Looking through crystals of space group Pm for a given density

We look among 12 crystals of space group Pm for one with a density of 12.2 g/cm³, within 0.2 g/cm³. The density is calculated with PBEsol in CP2K, one candidate after another. Before the search begins, the mean atomic mass is known for all candidates. The values are listed below.

| candidate | mean atomic mass (u) |
|---|---|
| In4SbAs2P | 95 |
| Ni3PdSi4 | 49 |
| Ni3Ag3Sn2 | 92 |
| Ge2SnN4 | 46 |
| Ti3PdSi4 | 45 |
| Ta2NbPN2 | 86 |
| Ni2Pt2SiGe3 | 94 |
| Si2Sn | 58 |
| AlW2Mo3 | 114 |
| CoNi6IrSi8 | 52 |
| Zr3VRuMoSi3 | 67 |
| CoNiPd2Si2Ge2 | 66 |

To guide the choice, we rely on earlier results for crystals of space group Pm: in these, a higher mean atomic mass is mostly found together with a higher density.

For CoNiPd2Si2Ge2, the first candidate, the calculation yields 7.9 g/cm³.

Too low. Following the rule of thumb, we move to a higher mean atomic mass and calculate Ni2Pt2SiGe3 (94 u), which gives 10.6 g/cm³.

Drawing a straight line through the last two results, we expect the target near a mean atomic mass of 111 u. The closest remaining candidate is AlW2Mo3 (114 u), which yields 12.3 g/cm³.

This is close enough to the target of 12.2 g/cm³, so this is the crystal we set out to find.